### Strain along [111] under uniaxial stress as a control parameter for the mean nearest-neighbour distance of Ga4Sb3P (P-43m)

For Ga4Sb3P (P-43m), the strain along [111] under uniaxial stress required to bring the mean nearest-neighbour distance to 2.543 Å, within 0.002 Å, was established by a series of LAK calculations with VASP. The search is limited to the values -4.5, -3, -1.5 and 0 %, at which calculations can be performed.

The search was started at −4.5 %, where 2.513 Å was found.

The value obtained so far was too low. Since stretching a crystal usually moves its atoms apart, the search moved to −1.5 %, which gave 2.543 Å.

The deviation from the target of 2.543 Å is smaller than the tolerance, and the search was stopped at this point.